Which strain along [11-20] under uniaxial stress brings SiC (R3m) to the target mean nearest-neighbour distance?

Using Tersoff in LAMMPS, we look for the strain along [11-20] under uniaxial stress at which SiC (R3m) has a mean nearest-neighbour distance of 1.8536 Å, give or take 0.0001 Å. The settings we can compute are limited to -1.6, -0.8, 0, +0.8 and +1.6 %.

The starting point is 0 %, with a result of 1.8530 Å.

So far the result is too low. We know that stretching a crystal usually moves its atoms apart, and that points the search toward +1.6 %. The run with +1.6 % gave 1.8536 Å. That falls within the tolerance, which finishes the search after two runs.